To determine the pressure that gives Zr2TiVS8 (P-3m1) a lattice parameter c of 22.09 Å (within 0.05 Å), I performed calculations with r2SCAN+D3(BJ) in GPAW 26.7.0. Calculations are available only at the following settings: 0, 1, 2 and 4 GPa.

I started the search at 4 GPa, where the value comes out as 21.71 Å. The search has so far produced a value that is too low. As pressure usually shortens the lattice parameters, the setting to try next is 2 GPa. Its result is 22.12 Å. That is close enough to 22.09 Å, and the search is complete. Interpolation between the calculated points places exactly 22.09 Å at approximately 2.15 GPa.